The task is to find, among 9 crystals of four elements, one with a volume per atom of 13.891 Å³, to within 0.200 Å³. Each candidate needs its own PBEsol calculation in VASP.

For each candidate you already know the mean atomic mass, as listed here.

| candidate | structure | mean atomic mass (u) |
|---|---|---|
| Zr2ZnNiGe2 | Immm | 75.30 |
| NbCoIrRu | Pmmm | 111.28 |
| Ba2NaClO6 | Fm-3m | 42.91 |
| MgAl2GeN4 | I-4 | 25.87 |
| HfTi2GeO8 | P3 | 39.57 |
| TiNbPb2O6 | P4/mmm | 65.12 |
| AlCd3Ir3As | Pmm2 | 126.97 |
| Si5GeSn3C9 | P31m | 37.63 |
| Nb6SiC2O3 | C2 | 54.80 |

Earlier results for crystals of four elements show that a higher mean atomic mass mostly goes with a larger volume per atom. We use this to choose the next candidate. First you compute HfTi2GeO8 and get 24.442 Å³. Too high, so you choose MgAl2GeN4, whose mean atomic mass is lower at 25.87 u. The calculation gives 11.065 Å³. A linear estimate from the last two results points to a mean atomic mass near 28.76 u. The closest remaining candidate is Si5GeSn3C9 (37.63 u), which yields 12.306 Å³. After three runs, the search stops. The results and the search rule put the mean atomic mass of the wanted crystal between 37.63 u and 39.57 u. No untried candidate falls in this window, so the search returns no crystal. Of all results, Si5GeSn3C9 comes closest, with 12.306 Å³.